## Finding a crystal with a chosen change in volume per atom among point defects in crystals that contain arsenic

Among 11 point defects in crystals that contain arsenic, I want one whose change in volume per atom is 2.37 %, within 0.20 %. I run PBE in VASP, one candidate after another. Earlier calculations give the distance to the site's neighbours of each candidate:

```
candidate	crystal structure	defect	mean distance to neighbours (Å)
Al2In2Sb2AsP	Pmm2	12.5% Sn	2.789
Ga3AlAs4	Amm2	Bi-doped, cell of 32 atoms	2.682
In5As2P3	I-4m2	10% Si	2.378
AlInAsP	P3m1	S-doped, cell of 36 atoms	2.574
GaInAsP	P3m1	25% Si	2.520
ZnSiAs2	R3m	25% Ga	2.489
Al6Sb4AsP	C222	Sn-doped, cell of 24 atoms	2.667
ZnGeAsP	R3m	Al-doped, cell of 28 atoms	2.428
In2AsN	P3m1	25% Cd	2.234
In2BAs2P	I-4m2	Zn-doped, cell of 30 atoms	2.582
Al3Ga3AsP5	Cm	Zn-doped, cell of 24 atoms	2.409
```

I rely on a trend seen in earlier results for point defects in crystals that contain arsenic: a larger distance to the site's neighbours usually means a larger change in volume per atom.

I begin with In2AsN with 25% Cd and get a change in volume per atom of -2.83 %.

Too low a result was obtained, and the next candidate, Bi-doped Ga3AlAs4, was picked for its larger distance to the site's neighbours of 2.682 Å. Its result is 2.18 %.

That is the crystal sought. I needed two runs to find it.